**Search among crystals of three elements for a target minimum direct gap**

I looked among 13 crystals of three elements for a minimum direct gap of 1.35 eV, within 0.10 eV. The minimum direct gap was calculated for one candidate after another, with PBE in VASP 6.6.1.

The table below lists the formation energy of each candidate, taken from earlier calculations.

```
candidate	formation energy (eV/atom)
Mg2Ti3O8 (P6_3mc)	-2.97
Li6HgO4 (P4_2/nmc)	-1.56
LaLuO3 (I4/mcm)	-3.47
TiSi4C5 (I-4m2)	-0.18
HfMnO3 (R3c)	-2.66
Sc4In3N7 (R3m)	-0.94
Mg5Te4S (I4/mmm)	-0.89
CaZn2O3 (P3m1)	-1.83
AlIn3P4 (P-43m)	-0.32
ZnSO4 (I-4)	-1.44
ScAlN2 (P-4m2)	-1.40
Zr2TiO6 (P-3m1)	-3.17
YAlO3 (cubic perovskite)	-3.20
```

I relied on a trend seen in earlier results for crystals of three elements: where the formation energy is higher, the minimum direct gap mostly falls.

The first candidate is Li6HgO4, and its minimum direct gap comes out as 1.87 eV. The result lies above the target, so the next candidate was Sc4In3N7, with a higher formation energy of -0.94 eV/atom. Its result is 1.40 eV. So this is the crystal that the search was meant to find, reached after two runs.